### The density of crystals of space group C2/m and the selection of a candidate

In this section, 14 crystals of space group C2/m were searched for one with a density of 3.1 g/cm³ to within 0.4 g/cm³. The runs were made one after another with PET-OMAD-S in UPET.

The mean atomic mass of each candidate was already known and is listed in the following table.

```json
[
  {"candidate": "SiSn3O8", "mean atomic mass (u)": 42.68},
  {"candidate": "HfTa4C5", "mean atomic mass (u)": 96.23},
  {"candidate": "Mg3ZnW4N8", "mean atomic mass (u)": 61.61},
  {"candidate": "RbYAl8", "mean atomic mass (u)": 39.02},
  {"candidate": "YTaO4", "mean atomic mass (u)": 55.64},
  {"candidate": "MoAs2", "mean atomic mass (u)": 81.93},
  {"candidate": "LiAg3Se2", "mean atomic mass (u)": 81.42},
  {"candidate": "Hf2TiMoC4", "mean atomic mass (u)": 68.61},
  {"candidate": "Cd2PdPt", "mean atomic mass (u)": 131.58},
  {"candidate": "Ca6As2PI3", "mean atomic mass (u)": 66.83},
  {"candidate": "Sc10GaInN12", "mean atomic mass (u)": 33.42},
  {"candidate": "Ca6GaAu", "mean atomic mass (u)": 63.40},
  {"candidate": "Na2CaSnO4", "mean atomic mass (u)": 33.60},
  {"candidate": "Na", "mean atomic mass (u)": 22.99}
]
```

For crystals of space group C2/m, earlier work had found that the density tended to be higher when the mean atomic mass was higher. This served as a guide in choosing candidates.

1. The first candidate was Na, whose density came out at 1.0 g/cm³.
2. Since the result was too low, the search moved to RbYAl8, a crystal with a higher mean atomic mass of 39.02 u. Its value was 3.0 g/cm³.

It was thus the crystal that had been looked for, with a result matching the target of 3.1 g/cm³.